An effective electron mass of 1.407 mₑ, within 0.050 mₑ, is sought among 14 crystals of four elements, calculating the candidates one by one with optB88-vdW in VASP 6.6.1.

Earlier calculations supply the band gap of the candidates, which the table below collects.

| candidate | band gap (eV) |
|---|---|
| K3NaTe2O8 (P-3m1) | 2.37 |
| GeBi3SbS7 (P3m1) | 0.58 |
| NaLaHf2O6 (P4/mmm) | 3.50 |
| AlGaSbAs (I2_12_12_1) | 0.47 |
| KLiNb2O6 (R3) | 2.77 |
| GaBAsN (Amm2) | 1.43 |
| Al2CuAgTe4 (I-42m) | 0.50 |
| NaLaTi2O6 (P4/mmm) | 1.94 |
| HfPbSO2 (P4/mmm) | 1.50 |
| AlAgSeS (I2_12_12_1) | 1.46 |
| ScZnAsSe (R3m) | 1.27 |
| Ga4SeC2S (I-4) | 1.47 |
| GeBi3SbTe7 (P3m1) | 0.38 |
| NaGa2AgTe4 (I-4) | 0.60 |

In crystals of four elements, as earlier results show, the effective electron mass mostly rises with the band gap, being larger where the band gap is larger, and the choice follows this.

The search starts with HfPbSO2, which gives 0.186 mₑ. Since the result is too low, NaLaHf2O6 is taken next, with its larger band gap of 3.50 eV. It gives 1.432 mₑ. This is the crystal in question, and no further candidates need be examined.